## Screening films with (11-20) faces for a given surface energy

This search runs through 12 films with (11-20) faces one at a time, calculating the surface energy with SevenNet-l3i5 in SevenNet, until one gives 0.6 J/m² within 0.1 J/m². Previous calculations provide the following mean nearest-neighbour distance for the candidates.

```
candidate         crystal structure    film  mean nearest-neighbour distance (Å)
NaS(11-20)                 P6_3/mmc  11.3 Å                               2.4841
ScInCu2O4(11-20)              P-3m1   8.1 Å                               1.9027
Ti2O(11-20)               CdI2 type   8.9 Å                               2.0556
AlB2Sb2As(11-20)               P3m1   5.7 Å                               2.1048
ZnS(11-20)                   P6_3mc   5.7 Å                               2.2932
InSb(11-20)                wurtzite   7.0 Å                               2.8445
CoNiSi4(11-20)                 R-3m   3.8 Å                               2.2685
ZnHgSeS(11-20)                 P3m1   4.0 Å                               2.3880
AlGa2AsP2(11-20)               P3m1   9.8 Å                               2.3701
BN(11-20)                  wurtzite   5.1 Å                               1.4677
InN(11-20)                 wurtzite   5.4 Å                               2.1125
In2SbAs(11-20)                 P3m1   6.8 Å                               2.7168
```

Among films with (11-20) faces, a larger mean nearest-neighbour distance has mostly gone with a lower surface energy in earlier results. The search uses this as a guide.

Run 1: ZnHgSeS(11-20), with a surface energy of 0.1 J/m². This is too low, so the next candidate has a smaller mean nearest-neighbour distance: Ti2O(11-20), with 2.0556 Å. It gives 1.4 J/m². Linear estimate from the last two results: a mean nearest-neighbour distance of about 2.2602 Å. The closest remaining candidate is CoNiSi4(11-20), at 2.2685 Å. Result: 1.5 J/m². CoNiSi4(11-20) moved the value away from the target. The mean nearest-neighbour distance is therefore not the only factor, and the search continues. Since the value is above the target, the search moves to a larger mean nearest-neighbour distance. AlGa2AsP2(11-20), at 2.3701 Å, yields 0.7 J/m². This matches 0.6 J/m² within the tolerance. The search ends here.